The biaxial strain in the (0001) plane is sought at which CaIn2 (P6_3/mmc) has a mean nearest-neighbour distance of 2.9427 Å, within 0.0060 Å, using calculations with PBEsol in GPAW 26.7.0. Calculations are available only at -2.4, -1.2, 0, +1.2 and +2.4 %.

At 0 %, the first run yields 2.9984 Å.

The value so far is too high. Since stretching a crystal usually moves its atoms apart, the next setting is −1.2 %, which gives 2.9702 Å.

A straight line through the last two runs reaches the target at about −2.4 %. The nearest available setting, −2.4 %, gives 2.9420 Å.

This falls within the tolerance, which concludes the search.